Cd2Sn2Te3Se (Pmm2) and strain along [001] under uniaxial stress: a step-by-step search for a wanted volume per atom

The task is to find the strain along [001] under uniaxial stress at which Cd2Sn2Te3Se (Pmm2) has a volume per atom of 30.177 Å³, give or take 0.030 Å³. We use rev-vdW-DF2 in CP2K and try one setting after another. Only -2.4, -1.2, 0, +1.2 and +2.4 % are available as settings for the runs, and any answer must be chosen from among them.

The first run is made at 0 % and gives a value of 29.991 Å³. With a value that is too low, we can use what physics tells us to pick the next setting. In this case stretching a crystal usually gives it more volume, which points toward +2.4 %, and that setting gives 30.331 Å³. A linear estimate from the last two runs points to roughly +1.3 %. The nearest setting we can use is +1.2 %, which gives 30.159 Å³. This is close enough to 30.177 Å³ to count as a match, so no further runs are needed. In total we made three runs.